Adjustment of the biaxial strain in the (001) plane for a chosen density of Sr2SnPbO6 (C2/m)

To find the biaxial strain in the (001) plane that gives Sr2SnPbO6 (C2/m) a density of 6.46 g/cm³ within 0.02 g/cm³, I ran a series of optB88-vdW calculations with SIESTA. Only a fixed set of settings could be run, namely 0, +1.5, +3 and +4.5 %.

A first run at 0 % resulted in 6.70 g/cm³. The last result was too high, and because stretching a crystal usually lowers its density, the following run used +3 %. It returned 6.47 g/cm³. With this value inside the tolerance, I ended the search, having made two runs.